# Selecting among crystals that contain tellurium a crystal with a chosen maximum zone-centre phonon frequency without LO shift

We wish to identify which of 8 crystals that contain tellurium comes within 7.00 cm⁻¹ of a maximum zone-centre phonon frequency without LO shift of 179.61 cm⁻¹. Each candidate is calculated separately in VASP with PBEsol.

The following table gives the mean nearest-neighbour distance for every candidate. These values were obtained in earlier calculations.

```
candidate	structure	mean nearest-neighbour distance (Å)
RhTe2	Pa-3	2.652
BeHg2Te3	P3m1	2.624
CrTe	NiAs type	2.761
Zn4TeSeS2	P3m1	2.386
Zn2TeS	R3m	2.400
Mg6TeSe3S2	P3m1	2.526
In3AgSb2Te2	P-4m2	2.787
Ca3TeC	Pm-3m	2.685
```

It helps to know a trend seen in earlier results for crystals that contain tellurium: a larger mean nearest-neighbour distance usually comes with a lower maximum zone-centre phonon frequency without LO shift. We rely on this trend when picking candidates. To begin with, we calculate RhTe2 and find a maximum zone-centre phonon frequency without LO shift of 202.04 cm⁻¹. The result lies above the target. We therefore turn to Ca3TeC, which has a larger mean nearest-neighbour distance of 2.685 Å, and obtain 355.94 cm⁻¹. The result for Ca3TeC has moved away from the target, contrary to the rule of thumb. This shows that the mean nearest-neighbour distance is not the only factor that matters. Since the value is too high, the next candidate should have a larger mean nearest-neighbour distance. We take In3AgSb2Te2 (2.787 Å) and find 178.39 cm⁻¹. With this result we have found the crystal we were looking for, and no further candidates need to be examined.